At what pressure does the minimum direct gap of NaAuBr2 (R-3m) come to 1.059 eV, within 0.005 eV? This is answered by calculations with WC, carried out in SIESTA. Within this data set, results can only be looked up at 0, 0.5, 1 and 2 GPa.

The search starts at 0 GPa, where the result is 0.961 eV. The search started at one end of the available settings. That first value is too low, so the remaining candidates all lie on one side, and 1 GPa comes next. Its result is 1.012 eV. From a straight line through the last two points, the target lies at about 1.92 GPa. The run at 2 GPa, which is closest to that, gives 1.062 eV. This meets the target of 1.059 eV within the tolerance. The search took three runs in total.